The aim was to find the biaxial strain in the (11-20) plane for which the in-plane stress of HgTe (wurtzite) equals -0.5 GPa within 0.1 GPa. All runs used PBEsol in CP2K 2026.2. Calculations are available only at the following settings: -1.5, -0.75, +0.75 and +1.5 %.

At +0.75 %, the calculation gives 0.4 GPa.

It is known that more stretching needs more tensile stress. As the value so far was too high, the search moved to -0.75 %, where the result was -0.4 GPa.

With the target of -0.5 GPa reproduced within the tolerance, the search is complete.